## The Fermi velocity across crystals of space group Fmmm and the search for a chosen value

The question addressed here is which of 11 crystals of space group Fmmm has a Fermi velocity of 4.088 ×10⁵ m/s, within 0.200 ×10⁵ m/s. The Fermi velocity is calculated with PBEsol in FLEUR for one candidate at a time. The calculations start from crystal structures that had already been relaxed with PBE.

The table below lists the candidates together with their mean atomic mass, which is already known.

```
candidate,mean atomic mass (u)
Fe2Pd,72.70
W2Mo,154.54
Ta2Mo,152.62
NbMo2,94.94
WMo2,125.25
ZrNb2,92.35
TaMo2,124.28
TiMo2,79.92
GeSn,95.67
Fe2Co,56.87
TaW2,182.88
```

For crystals of space group Fmmm, earlier results indicate that a higher mean atomic mass mostly comes with a higher Fermi velocity. This relation is used to direct the search.

The search begins with NbMo2, whose Fermi velocity comes out as 7.774 ×10⁵ m/s. With the value too high, the next choice is Fe2Co, which has a lower mean atomic mass of 56.87 u and gives 3.818 ×10⁵ m/s. The last two results, joined by a straight line, point to a mean atomic mass of about 59.47 u. The search therefore continues with Fe2Pd, whose mean atomic mass of 72.70 u is the closest among those left, and obtains 3.338 ×10⁵ m/s. The result for Fe2Pd moved away from the target, contrary to the rule of thumb, which shows that the mean atomic mass is not all that counts. The search nevertheless continues. With the value too low, the next choice is ZrNb2, which has a higher mean atomic mass of 92.35 u and gives 4.003 ×10⁵ m/s. The search concludes with ZrNb2, which reaches 4.003 ×10⁵ m/s and so meets the target of 4.088 ×10⁵ m/s after four runs.